Crystals that contain zinc screened for a target formation energy

Among 14 crystals that contain zinc, one with a formation energy of -0.304 eV/atom to within 0.070 eV/atom was sought. Candidates were calculated one at a time with PBE in GPAW. From earlier calculations, the mean nearest-neighbour distance is already known for every candidate. These values are collected below.

| candidate | mean nearest-neighbour distance (Å) |
|---|---|
| MgZnO2 (R3m) | 1.9911 |
| ZnCd3Te2S2 (Cmm2) | 2.5505 |
| ZnSiS3 (R3c) | 2.2972 |
| Zn2PbO4 (spinel) | 2.1160 |
| Mg3ZnSe4 (Pm-3m) | 2.7361 |
| MgZn2GeO4 (P-42m) | 2.0307 |
| ZnCd3Hg2Te6 (P3m1) | 2.8162 |
| Zn4TeSe3 (P3m1) | 2.5037 |
| ZnCuSeS (P3m1) | 2.3336 |
| ZnHgTeSe (P3m1) | 2.6408 |
| ZnSe2 (Pa-3) | 2.4871 |
| Mg6ZnCd3O10 (Pm) | 2.1641 |
| CaZn3O4 (Amm2) | 2.0072 |
| Zn2GeSnO6 (R3) | 1.9668 |

Earlier results for crystals that contain zinc show that those with a larger mean nearest-neighbour distance mostly have a higher formation energy. This trend guided the choice of candidates. To begin, Mg3ZnSe4 is taken, giving a formation energy of -1.024 eV/atom. Below target. Next is ZnCd3Hg2Te6, chosen for its larger mean nearest-neighbour distance (2.8162 Å), with the result -0.359 eV/atom. Hence this crystal is the one being looked for, and no further candidates need to be examined.